Which of 14 crystals of three elements has a density of 2.8 g/cm³, within 0.3 g/cm³? We calculate the density with MACE-MPA-0 in MACE, one candidate after another. The mean atomic mass of each candidate is already known and appears in the following table.

| candidate | structure | mean atomic mass (u) |
|---|---|---|
| Fe2Ni5Cu | Pmmm | 59 |
| Li6NCl3 | P-3m1 | 16 |
| Mn3Co3Ni4 | P4mm | 58 |
| Al3BP4 | P-43m | 27 |
| KTe2O6 | Fd-3m | 43 |
| Rb4SnO4 | P-1 | 58 |
| WMoO6 | Amm2 | 47 |
| CrCd2O4 | I4/mmm | 49 |
| ZrWN2 | P-6 | 76 |
| AuPd2Sn | Heusler | 132 |
| MgZn3S4 | P3m1 | 44 |
| AlB3P4 | Cm | 23 |
| VMn2Sn | Ama2 | 70 |
| NaLaBi | I4/mmm | 124 |

Earlier results establish a rule that holds for crystals of three elements: the mean atomic mass and the density mostly rise together. This rule steers the search. We begin with CrCd2O4, which gives 6.6 g/cm³. We continue with Li6NCl3, whose mean atomic mass is lower at 16 u, because the last result is too high. This yields 1.9 g/cm³. Drawing a straight line through the two latest results, we expect the target at a mean atomic mass of about 22 u. We take AlB3P4, at 23 u the closest left, and obtain 2.8 g/cm³. With this value within the tolerance, the search has found its crystal after three runs.